Calculations with PBEsol in VASP 6.6.1 are used to identify which of 13 crystals that contain boron reaches an effective hole mass of 0.212 mₑ, within 0.050 mₑ, by taking the candidates one at a time.

Each candidate's minimum direct gap is available from earlier calculations, and the table that follows sets these values side by side.

| candidate | minimum direct gap (eV) |
|---|---|
| B2SeC (I-42d) | 0.57 |
| GaInB2N4 (I-4) | 2.86 |
| InB3P4 (I-42m) | 0.52 |
| Al5BP6 (P3m1) | 0.79 |
| VBe2BO6 (R3) | 3.03 |
| LuScB2S6 (R-3) | 1.96 |
| B5Sb3As2 (Imm2) | 0.67 |
| Sc3BN4 (Pm) | 0.94 |
| Al2BP3 (I-4m2) | 0.89 |
| B2Se3 (P3_121) | 1.56 |
| In2B3N5 (Imm2) | 1.34 |
| GaB5P6 (P31m) | 0.90 |
| GaInBN3 (Imm2) | 1.05 |

Earlier results for crystals that contain boron show that those with a larger minimum direct gap mostly have a larger effective hole mass as well. This trend guides the choice of which candidate to try next.

The search begins with LuScB2S6, which yields 0.564 mₑ. Since the value lies above the target, we turn to a crystal with a smaller minimum direct gap, namely In2B3N5 with 1.34 eV, and obtain 0.759 mₑ. In2B3N5 brings the value further from the target, contrary to the guide. The minimum direct gap is therefore not all that counts, and the search continues. Because the last value is too high, the next candidate should have a smaller minimum direct gap. InB3P4, at 0.52 eV, is chosen and yields 0.253 mₑ. Because this result meets the target of 0.212 mₑ within the tolerance, this crystal is the one the search was after.